The aim is to find, among 13 crystals that contain calcium, one with a longitudinal speed of sound of 3.96 km/s ± 0.10 km/s. Candidates are calculated one by one with PET-OMat-S in UPET. The table below gives the known mean atomic mass for each candidate.

```
candidate          structure  mean atomic mass (u)
CaHg               CsCl type                 120.3
Ca4Bi2O               I4/mmm                  84.9
SrCaTi2O6              Fm-3m                  31.9
Na3CaYTe4              P-43m                  78.7
CaGe2                 I4/mmm                  61.8
CaZn3Ga                 I4mm                  61.2
CaTl               CsCl type                 122.2
CaMnCoP2               I-4m2                  43.2
CaIn2Si2                P4mm                  65.2
CsCaF3      cubic perovskite                  46.0
SrCa                    R-3m                  63.8
Ca3Ag3AsP2                P3                  64.5
CaGa2            cubic Laves                  59.8
```

The choice is guided by earlier results for crystals that contain calcium. In these, the longitudinal speed of sound is mostly lower where the mean atomic mass is higher.

A first calculation on SrCa gives 3.14 km/s. To bring the value up, a crystal with a lower mean atomic mass is chosen. This is CaMnCoP2 (43.2 u), which gives 5.89 km/s. A linear estimate from the last two results gives a mean atomic mass of about 57.7 u. The closest remaining candidate is CaGa2 (59.8 u), which gives 4.41 km/s. The value is above the target, so we pick a higher mean atomic mass. CaGe2 has 61.8 u and gives 3.80 km/s. The result falls short of the target. We move to CaZn3Ga, with a lower mean atomic mass of 61.2 u, and get 3.97 km/s. This crystal is the one that was looked for.